The question considered here is the share of Li replaced by Na at which Li3TlTe3 (Pm-3m) attains a volume per atom of 35.9 Å³, with a tolerance of 0.2 Å³. Calculations with PBE, carried out in the unnamed plane-wave code, are used to answer it. Calculations are available only at 0, 33.3, 66.7 and 100 %.

Initially, a run is made at 33.3 %. It returns 32.8 Å³. Since the result falls short of the target and the direction of the dependence is not yet known, a further run follows at 0 %. The result there is 31.2 Å³. The last two results, joined by a straight line, point to about 98 %. The nearest available setting is used, at 100 %, and gives 35.9 Å³. The result meets the target of 35.9 Å³ within the tolerance, so the search stops after three runs.